## Finding the biaxial strain in the (0001) plane that gives Ga2SeS (R3m) a chosen mean nearest-neighbour distance

Which biaxial strain in the (0001) plane gives Ga2SeS (R3m) a mean nearest-neighbour distance of 2.4018 Å, within 0.0010 Å? Calculations with r2SCAN+D3(BJ), carried out in VASP, settle this. No settings other than -1, 0, +1 and +2 % can be run.

The search begins at 0 %, which yields 2.3922 Å. So far the value is too low. The relevant fact is that stretching a crystal usually moves its atoms apart. Accordingly, +2 % is tried next. Its result is 2.4102 Å. A linear estimate from the last two results points to about +1.1 %. The closest setting that can be used is +1 %. It yields 2.4014 Å. With this value the target is reached within the tolerance. The search is complete.